The strain along [111] under uniaxial stress at which TiN (rock salt) reaches a chosen transverse strain

The aim of this search is to find the strain along [111] under uniaxial stress at which the transverse strain of TiN (rock salt) reaches 0.53 %, within 0.05 %. The question is answered with PBEsol calculations in the unnamed plane-wave code. Runs can be carried out only at -2, -1, +1 and +2 %, so the answer has to be found among these settings.

The initial run is made at −1 % and gives 0.26 %.

A crystal that is stretched in one direction usually shrinks across it, as is known from physics. With the current value too low, this fixes the side on which the next setting lies, and −2 % was therefore run. Its result was 0.53 %.

This is within the tolerance, and the search ends here after two runs.